We looked among 10 crystals with the rock-salt structure for one whose Fermi velocity came to 8.0 ×10⁵ m/s, within 0.2 ×10⁵ m/s, calculating one candidate after another with PBE in Quantum ESPRESSO. Below are the candidates together with their mean nearest-neighbour distance, as found in earlier calculations.

| candidate | mean nearest-neighbour distance (Å) |
|---|---|
| InSe | 2.9596 |
| BiS | 2.9720 |
| InTe | 3.1375 |
| InS | 2.8426 |
| YS | 2.7652 |
| VH | 1.9711 |
| AsTe | 2.9692 |
| WN | 2.1767 |
| CuO | 2.1212 |
| MoN | 2.1662 |

Earlier results for crystals with the rock-salt structure showed that those with a larger mean nearest-neighbour distance mostly had a higher Fermi velocity, and this guided the choice. The first candidate was InS, with a Fermi velocity of 7.5 ×10⁵ m/s. With the result too low, the next pick was AsTe, whose mean nearest-neighbour distance was larger at 2.9692 Å. It gave 14.7 ×10⁵ m/s. Since the value was above the target, InSe was tried next, with a smaller mean nearest-neighbour distance of 2.9596 Å. The result was 8.1 ×10⁵ m/s. That was close enough to 8.0 ×10⁵ m/s, so this crystal was the one the search had been looking for. It took three runs.